Screening of crystals of space group Cm for a given minimum direct gap

This search aims to identify, among 8 crystals of space group Cm, one whose minimum direct gap equals 1.18 eV within 0.20 eV. The minimum direct gap of each candidate is computed individually with mBJ in VASP 6.6.1. All calculations used structures that had previously been relaxed with r2SCAN.

The following table lists the candidates with their previously known mean atomic mass.

| candidate | mean atomic mass (u) |
|---|---|
| Ga3In4Sb4As3 | 98.6 |
| Y2AlIn3N6 | 52.8 |
| LaAl2Bi5O12 | 71.5 |
| BaZr2PbO6 | 62.3 |
| AlGa3SbAs3 | 72.8 |
| ScAl3O6 | 22.2 |
| Zn2Cd3Se2S3 | 72.2 |
| Sn7Te3Se3S | 105.9 |

For crystals of space group Cm, the minimum direct gap is mostly smaller where the mean atomic mass is higher, according to earlier results. This relation informs the selection. Beginning with ScAl3O6, the calculation yields a minimum direct gap of 5.60 eV. Because the result lies above the target, the choice falls on a crystal with a higher mean atomic mass, namely AlGa3SbAs3 (72.8 u). The calculated value is 1.18 eV. This crystal is therefore the one sought, and the search ends here.